# Crystals that contain lead: locating a target elastic constant C11

Which of 12 crystals that contain lead has an elastic constant C11 of 74 GPa, within 4 GPa? Candidates are calculated one after another with PET-OMat-S in UPET. Known values of the mean nearest-neighbour distance from earlier calculations are collected for all candidates here.

| candidate | structure | mean nearest-neighbour distance (Å) |
|---|---|---|
| TlIr2Pb2 | P-3m1 | 2.892 |
| YPbBi2 | P4/mmm | 3.426 |
| Ac2ZnPb | Heusler | 3.516 |
| PbO | rock salt | 2.630 |
| Li2CdPb | Heusler | 2.971 |
| CuPb2S3 | P-6 | 2.414 |
| IrPb | NiAs type | 2.810 |
| Ge6SnPb | P3m1 | 2.582 |
| CdPb2Te2Se | P-3m1 | 3.096 |
| HgPb3Se4 | R-3m | 3.039 |
| Cu2PbAsP | P4mm | 2.528 |
| SnPb4TeSe4 | R3m | 3.091 |

Earlier results for crystals that contain lead show that those with a larger mean nearest-neighbour distance mostly have a lower elastic constant C11. This guides the choice among the candidates.

1. Ac2ZnPb comes first. Its elastic constant C11 is 47 GPa.
2. The value is below the target. A candidate with a smaller mean nearest-neighbour distance, YPbBi2 at 3.426 Å, gives 63 GPa.
3. With the result too low, CdPb2Te2Se is chosen for its smaller mean nearest-neighbour distance of 3.096 Å. It returns 61 GPa.
4. Against expectation, the result for CdPb2Te2Se moves away from the target, so mean nearest-neighbour distance is not the only influence. Since the result falls short of the target, HgPb3Se4 follows, its mean nearest-neighbour distance being smaller at 3.039 Å. The result is 25 GPa.
5. The result for HgPb3Se4 moved away from the target, against the rule of thumb, so the mean nearest-neighbour distance is not all that counts. With the result too low, Ge6SnPb is chosen for its smaller mean nearest-neighbour distance of 2.582 Å. It returns 72 GPa.

This crystal matches the target of 74 GPa and is the one that was looked for. The search ends after five runs.